For AlSb (zinc blende), we want to find the biaxial strain in the (110) plane at which the mean nearest-neighbour distance comes to 2.67 Å, within 0.01 Å. We answer this with calculations using PBE in Quantum ESPRESSO 7.5. It helps to know from the start that runs are possible only at -1.5, 0, +1.5 and +3 % and at no setting in between.

As a starting point we choose 0 %, and the calculation gives 2.70 Å. The value so far is too high. We know that stretching a crystal usually moves its atoms apart, so the next setting should lie on the side this points to. We try −1.5 %, which gives 2.67 Å. This is within the tolerance, so we stop. In total the search needed two runs.